Searching crystals of space group I4/mmm for a target maximum zone-centre phonon frequency without LO shift

Which of 12 crystals of space group I4/mmm has a maximum zone-centre phonon frequency without LO shift of 453 cm⁻¹, within 20 cm⁻¹? The maximum zone-centre phonon frequency without LO shift is calculated with AM05 in SIESTA 5.4.2, one candidate at a time.

The mean atomic mass of each candidate is already known and is listed in the table below.

| candidate | mean atomic mass (u) |
|---|---|
| Sn5Te4S | 113.6 |
| Sc2SeO2 | 40.2 |
| LaPd2P2 | 82.7 |
| LaFe2As2 | 80.1 |
| Na2NiO2 | 27.3 |
| SrAl4 | 39.1 |
| YSc2N3 | 36.8 |
| Li2GeN2 | 22.9 |
| AlPt2 | 139.0 |
| Cu2PbS2 | 79.7 |
| BaAl4 | 49.1 |
| NaGa4 | 60.4 |

To choose among the candidates, we use what earlier results for crystals of space group I4/mmm show: a higher mean atomic mass mostly comes with a lower maximum zone-centre phonon frequency without LO shift. The first candidate is YSc2N3, with a maximum zone-centre phonon frequency without LO shift of 590 cm⁻¹. That is too high, so the next candidate has a higher mean atomic mass: NaGa4, with 60.4 u. It gives 257 cm⁻¹. A linear estimate from the last two results places the target near a mean atomic mass of 46.5 u. The closest remaining candidate is BaAl4, at 49.1 u. It gives 351 cm⁻¹. A straight line through the last two results puts the target at a mean atomic mass of about 36.8 u. Of the candidates left, SrAl4 comes nearest (39.1 u), and it gives 383 cm⁻¹. No crystal was found. Taken together, the computed values and the search rule indicate that the wanted mean atomic mass lies between 36.8 u and 39.1 u. None of the candidates not yet computed falls there. Of the crystals computed, SrAl4 came closest, with 383 cm⁻¹.